To establish the pressure that gives H2C11OF4 (P-1) a volume per atom of 9.763 Å³ (tolerance 0.100 Å³), a series of HSE06+D3(BJ) calculations was performed with the unnamed plane-wave code. Runs are available at 0, 2, 4 and 6 GPa and at no other settings.

The search started at 0 GPa, where the value obtained was 10.999 Å³. The current result was too high, and given that pressure lowers the volume per atom, the appropriate next setting was 2 GPa. This run returned 9.770 Å³. With this value inside the tolerance, the search was concluded.